Which of 13 crystals of space group P-3m1 has a density of 5.800 g/cm³, within 0.200 g/cm³? We calculate the density for one candidate at a time, using r2SCAN+rVV10 in VASP 6.6.1.

The table below gives the mean atomic mass of each candidate, which is known in advance.

```
candidate,mean atomic mass (u)
TiSnSe4,80.4
Al2Ge2O5,31.0
Al2PN,24.7
Ti3AsO2,41.8
GeAs4Te6S,97.5
Ga2Pb2Te5,132.4
In2PN,68.7
AlP2N3,21.8
VPtSe2S2,78.0
Y2Ge2Te5,106.8
HfMoN2,75.6
Ga2Ge2Te5,102.5
ReSeS,99.1
```

For crystals of space group P-3m1, earlier results suggest a pattern. Where the mean atomic mass is higher, the density is mostly higher as well. We let this guide the search.

We begin with ReSeS. Its density comes out as 8.706 g/cm³. That is too high, so next we pick a crystal with a lower mean atomic mass: Ti3AsO2, at 41.8 u. It gives 5.821 g/cm³. This crystal meets the target of 5.800 g/cm³. The search took two runs.